Which of the crystals of space group Pm has the wanted longitudinal speed of sound

The question is which of 12 crystals of space group Pm has a longitudinal speed of sound of 7.504 km/s to within 0.090 km/s. The longitudinal speed of sound is obtained candidate by candidate from LDA calculations in CP2K. Earlier calculations provide the mean nearest-neighbour distance for each of the candidates, which we collect in the table below.

```
candidate    mean nearest-neighbour distance (Å)
Ga4TeSeS2                                 2.3632
AlGa2InSb4                                2.6449
Cd4Te2SeS                                 2.6107
ZnCd3Se4                                  2.5189
Si6SnC                                    2.1412
Cd4TeSeS2                                 2.5602
SbP3                                      2.3570
HgSnTeSe                                  2.8430
Al2Ga2SbAs3                               2.4594
ZnSnTeSe                                  2.5400
Al2In2SbP3                                2.4544
Al2GaInSb4                                2.6505
```

For crystals of space group Pm, earlier results indicate that the mean nearest-neighbour distance and the longitudinal speed of sound mostly move in opposite directions, with a larger mean nearest-neighbour distance going with a lower longitudinal speed of sound. We let this guide the search. Cd4TeSeS2 is calculated first, and its longitudinal speed of sound is 3.797 km/s. The result is too low, so we pick Si6SnC, which has a smaller mean nearest-neighbour distance of 2.1412 Å. Its calculation gives 7.563 km/s. The search is thus finished after two runs, since this crystal is the one we set out to find.